## Finding a crystal with a given ionisation energy among films with (11-20) faces that contain sulfur

Calculations with r2SCAN in GPAW were used to find, among 11 films with (11-20) faces that contain sulfur, one whose ionisation energy is 6.371 eV, within 0.090 eV. One candidate was calculated at a time.

For each candidate the band gap was known beforehand from earlier calculations, as shown in the following table.

```
candidate          crystal structure    film  band gap (eV)
PbS(11-20)                    P6_3mc   8.2 Å           1.40
Pb2TeS(11-20)                   R-3m   8.9 Å           1.42
Ba2Li2CS(11-20)                P-6m2   6.2 Å           0.36
Zn2CdSeS2(11-20)                P3m1   3.9 Å           2.84
Cd2SeS(11-20)                   R-3m   3.9 Å           1.32
KBiS2(11-20)                    R-3m   6.1 Å           0.97
MgCdSeS(11-20)                  P3m1   4.2 Å           3.24
Zn2BeSeS2(11-20)                P3m1   5.6 Å           2.65
GaInS3(11-20)                    R3c  12.7 Å           1.83
KLuS2(11-20)                    R-3m   8.0 Å           3.03
Mg3HgSe2S2(11-20)               P3m1   6.2 Å           2.51
```

Earlier results for films with (11-20) faces that contain sulfur show that those with a larger band gap mostly have a higher ionisation energy, and this was used to guide the choice of candidates.

First, GaInS3(11-20) was calculated, with a result of 6.939 eV. To bring the result down, PbS(11-20) was taken next, as its band gap of 1.40 eV is smaller. It gave 4.782 eV. From a straight line through the last two results, a band gap of about 1.72 eV would be needed. Pb2TeS(11-20), with 1.42 eV, is the closest of those left and gave 4.841 eV. The search has been stopped without a match. From the results so far and the rule that guided the search, the wanted crystal should have a band gap between 1.42 eV and 1.83 eV, but none of the untried candidates falls in that range. The closest result was that of GaInS3(11-20), with 6.939 eV.